One at a time, 14 crystals that contain silicon are calculated with PBEsol in GPAW 26.7.0 until one reaches an effective electron mass of 0.269 mₑ, within 0.050 mₑ.

Earlier calculations give the band gap of each candidate:

| candidate | structure | band gap (eV) |
|---|---|---|
| MnCdCu4Si2Se8 | Pm | 0.5 |
| ZrSi3Ge2N8 | R-3m | 0.7 |
| Si3SnO8 | Immm | 3.6 |
| Hf2SiSnO8 | Imm2 | 2.5 |
| Ga4SiGeSe2 | I-4 | 0.6 |
| MgCdSi2As4 | I-4 | 1.1 |
| ZnHgSiSe2S2 | P-4 | 1.1 |
| Si15Ge | Amm2 | 0.4 |
| Mg2SiSnO6 | Cc | 2.6 |
| ZrSiO4 | P2_1 | 2.4 |
| TiSiN2O | Cm | 2.1 |
| SiCO4 | P321 | 5.7 |
| HfSiO4 | Imm2 | 4.9 |
| Si2SnS3O3 | P1 | 1.9 |

Among crystals that contain silicon, earlier results link a larger band gap to a larger effective electron mass in most cases. The search uses this.

Candidate one is TiSiN2O, at 1.718 mₑ.

Above the target. Next is MnCdCu4Si2Se8, whose band gap is smaller at 0.5 eV, giving 0.078 mₑ.

The last two results, joined by a straight line, place the target at a band gap of about 0.7 eV. ZrSi3Ge2N8, at 0.7 eV, is nearest and gives 0.275 mₑ.

After three runs, ZrSi3Ge2N8 gives 0.275 mₑ, meeting the target.